Aim: among 9 crystals that contain tin, find one with a minimum direct gap of 4.86 eV, within 0.10 eV. Candidates are calculated one by one with HSE06@PBE in GPAW. Geometries come from an earlier relaxation with PBEsol.

The table gives the known mean atomic mass of each candidate.

\begin{tabular}{lrr}
\hline
candidate & structure & mean atomic mass (u) \\
\hline
SnSiO4 & C222\_1 & 35 \\
K2SnF6 & P-3m1 & 35 \\
MgSnO3 & R-3 & 38 \\
Rb2SnCl6 & Fm-3m & 56 \\
ZrGe2SnO6 & R3m & 45 \\
SnTeO4 & Pnma & 52 \\
Ge2SnO6 & C222 & 40 \\
Cd4Sn2Te3Se3 & P3m1 & 109 \\
Cs2Sn2Br3Cl3 & P4mm & 85 \\
\hline
\end{tabular}

Guide for the search: in crystals that contain tin, earlier results pair a higher mean atomic mass mostly with a smaller minimum direct gap. First candidate: Cs2Sn2Br3Cl3, with a minimum direct gap of 1.11 eV. Since the value is below the target, Ge2SnO6 follows, with its lower mean atomic mass of 40 u. It gives 4.37 eV. Being below the target, this result points to a crystal with a lower mean atomic mass. SnSiO4, whose mean atomic mass is 35 u, gives 4.86 eV. This crystal meets the target within tolerance, found after three runs. End of search.